Looking among 15 crystals of space group R3 for a minimum direct gap of 0.930 eV within 0.100 eV. Minimum direct gap is calculated for one candidate at a time, with SCAN in GPAW. Geometries come from an earlier relaxation with PBEsol.

The candidates, with mean atomic mass as already known:

```
candidate   mean atomic mass (u)
NaLiBi2O6                   54.4
NaLiTa2O6                   48.8
Mg2SiGeO6                   24.5
Sc2GaInO6                   37.0
Al2GaInO6                   33.5
La2GaInO6                   55.8
SiGeSn2O6                   43.4
NaLiNb2O6                   31.2
ZnCdSn2O6                   51.1
MgCdSn2O6                   47.0
YGa2InO6                    43.9
ScGa2InSe6                  77.3
AlInO3                      38.0
YAlO3                       32.8
AlGa2InO6                   37.7
```

Among crystals of space group R3, a higher mean atomic mass has mostly gone with a smaller minimum direct gap in earlier results. The choice follows this.

Run 1 is YAlO3, with minimum direct gap at 4.676 eV. To bring the result down, ScGa2InSe6 was tried, having a higher mean atomic mass of 77.3 u. It gives 0.995 eV. This is the crystal sought, found after two runs.